Among 14 crystals of two elements, one is sought whose band gap is 2.375 eV, within 0.200 eV. Each candidate is calculated in turn, using r2SCANh in VASP.

The table below lists the volume per atom of each candidate. These values come from earlier calculations.

| candidate | volume per atom (Å³) |
|---|---|
| AlP (zinc blende) | 20.40 |
| BP (zinc blende) | 11.57 |
| ZnS (P6_3mc) | 19.55 |
| BeTe (zinc blende) | 22.53 |
| CaSe (rock salt) | 26.21 |
| InP (zinc blende) | 25.53 |
| ZnTe (P6_422) | 25.79 |
| AlN (wurtzite) | 10.32 |
| CeO2 (fluorite) | 13.22 |
| InAs (zinc blende) | 28.16 |
| HgTe (zinc blende) | 35.17 |
| GaAs (zinc blende) | 22.54 |
| SrO (CsCl type) | 14.95 |
| La2O3 (P-3m1) | 16.32 |

For crystals of two elements, a larger volume per atom mostly goes with a smaller band gap. The search uses this as a guide. The search begins with CeO2, which gives 3.089 eV. This is too high. So the next candidate should have a larger volume per atom. It is SrO, with a volume per atom of 14.95 Å³. It gives 4.084 eV. For SrO, the value moved away from the target, against the rule. The volume per atom alone does not decide the result. The search continues. Since the result is above the target, the next candidate has a larger volume per atom. The choice is GaAs (22.54 Å³), which gives 1.557 eV. A straight line through the last two results puts the target at a volume per atom of about 20.08 Å³. Of the candidates left, AlP comes nearest, at 20.40 Å³. It gives 2.402 eV. This crystal is the one sought. The search took four runs.